I searched for the pressure at which the mean nearest-neighbour distance of NiSi2 (fluorite) is 2.3108 Å, give or take 0.0020 Å, using SevenNet-0 in SevenNet. The setup allows runs at 0, 3, 6 and 9 GPa, but not at any other setting.

The first run, at 0 GPa, gave 2.3544 Å. With the current value too high, and given that pressure usually brings the atoms closer together, the sensible next step was 3 GPa. It produced 2.3390 Å. Drawing a straight line through the last two results puts the target near 8.5 GPa, so I went to the closest setting, 9 GPa, and got 2.3112 Å. With that, the target of 2.3108 Å is met within the tolerance, and the search is done.

Below is a table of all the runs described above, in the order I made them.

| pressure (GPa) | mean nearest-neighbour distance (Å) |
|---|---|
| 0 | 2.3544 |
| 3 | 2.3390 |
| 9 | 2.3112 |